From a set of 10 crystals of the CsCl type, a crystal with an elastic constant C44 of 121 GPa (tolerance 2 GPa) is sought. The calculations are carried out with EAM in LAMMPS, for one candidate at a time.

The following table lists the volume per atom of the candidates, taken from previous calculations.

| candidate | volume per atom (Å³) |
|---|---|
| MgAu | 19.085 |
| CoCu | 11.682 |
| TiNi | 14.150 |
| AgPb | 23.147 |
| TiAg | 17.873 |
| AlNi | 11.357 |
| TaMo | 16.724 |
| TiCu | 14.691 |
| TaCo | 14.145 |
| TaW | 16.773 |

Earlier results for crystals of the CsCl type show that those with a larger volume per atom mostly have a lower elastic constant C44. This trend guides the choice of the next candidate.

For the first candidate, CoCu, the calculation yields 103 GPa.

This lies below the target. With its smaller volume per atom of 11.357 Å³, AlNi is calculated next and gives 121 GPa.

With this result inside the tolerance, the crystal sought has been found after two runs.